Adjusting the biaxial strain in the (0001) plane to reach a target volume per atom in CaGa2P2 (P6_3/mmc)

Here we search for the biaxial strain in the (0001) plane that gives CaGa2P2 (P6_3/mmc) a volume per atom of 21.31 Å³, to within 0.02 Å³. The calculations are done with CHGNet 0.3.0, using the chgnet package. The settings available to us are limited to 0, +0.8, +1.6 and +2.4 %, so the search has to stay within these values.

The first run, at 0 %, gives 21.20 Å³.

At this point the result is too low. Here a basic fact helps us: stretching a crystal usually gives it more volume. Following it, we choose +0.8 % for the next run and obtain 21.31 Å³. Because this is within the tolerance, the search is finished after two runs.